Crystals that contain strontium screened for a given mean nearest-neighbour distance

Among 15 crystals that contain strontium, one with a mean nearest-neighbour distance of 2.772 Å ± 0.050 Å is to be found. PET-OMat-S calculations in UPET are made for one candidate at a time.

Known values of mean atomic mass for all candidates are given in the following table.

<table>
<tr><th>candidate</th><th>structure</th><th>mean atomic mass (u)</th></tr>
<tr><td>Sr3CdFe2O6</td><td>C2/m</td><td>48.6</td></tr>
<tr><td>SrTi2SnO6</td><td>Fm-3m</td><td>39.8</td></tr>
<tr><td>SrPd</td><td>Cmcm</td><td>97.0</td></tr>
<tr><td>Sr7CaIn2Bi2</td><td>Fmm2</td><td>108.4</td></tr>
<tr><td>SrZrAl2O6</td><td>R32</td><td>32.9</td></tr>
<tr><td>Sr2SiCO6</td><td>R32</td><td>31.1</td></tr>
<tr><td>SrEuZrHfO6</td><td>F-43m</td><td>60.5</td></tr>
<tr><td>SrGa4</td><td>I4/mmm</td><td>73.3</td></tr>
<tr><td>Ba2SrSi6</td><td>P-3m1</td><td>59.0</td></tr>
<tr><td>Sr2MgS3</td><td>P-3m1</td><td>49.3</td></tr>
<tr><td>SrTi2B2O7</td><td>R32</td><td>26.4</td></tr>
<tr><td>Sr2Ti2Sb2OF2</td><td>I4/mmm</td><td>63.2</td></tr>
<tr><td>SrMoO4</td><td>I4_1/a</td><td>41.3</td></tr>
<tr><td>SrCaAl7Ge</td><td>P4mm</td><td>38.9</td></tr>
<tr><td>BaSrTi2O6</td><td>R3m</td><td>41.7</td></tr>
</table>

Earlier results for crystals that contain strontium show that those with a higher mean atomic mass mostly have a larger mean nearest-neighbour distance. This was used to guide the choice of candidates. SrPd is calculated first, and its mean nearest-neighbour distance comes out as 3.012 Å. The result is above the target. SrGa4, whose mean atomic mass is lower (73.3 u), is calculated next, and 2.775 Å is obtained. With this, the sought crystal is found, and no further candidates were calculated.